The task is to find the biaxial strain in the (001) plane at which BaPd2 (cubic Laves) has a volume per atom of 21.83 Å³, within 0.02 Å³. I use r2SCAN calculations in VASP for it. The available runs cover 0, +0.8, +1.6 and +2.4 %, with nothing in between.

Starting at 0 %, I get a value of 21.48 Å³. The value so far is too low. Since stretching a crystal usually gives it more volume, I move to +0.8 %, which gives 21.59 Å³. Going by a straight line through the last two points, the target lies at about +2.55 %. So I take +2.4 %, the nearest setting, which gives 21.84 Å³. It falls within the tolerance, which ends the search after three runs.